At which pressure does the lattice parameter b of LaAlO3 (Imma) come to 7.495 Å, within 0.004 Å? This was determined from PBEsol calculations in VASP. Apart from 0, 1.5, 3 and 4.5 GPa, no settings are accessible to the runs.

Starting at 0 GPa, the result is 7.538 Å. The value so far is too high. Since pressure usually shortens the lattice parameters, the next run uses 1.5 GPa, which gives 7.520 Å.

The linear estimate based on the last two points is about 3.6 GPa. Since 3 GPa is the nearest setting that can be used, it was run next and yields 7.502 Å. The direction was correct but the step was too short. At 4.5 GPa, further along, 7.484 Å is obtained. No available setting reaches the target of 7.495 Å within tolerance. It is bracketed by the neighbouring settings 3 GPa and 4.5 GPa, of which 3 GPa is closer, with 7.502 Å. From a straight line between the two results, the target would be met at about 3.6 GPa.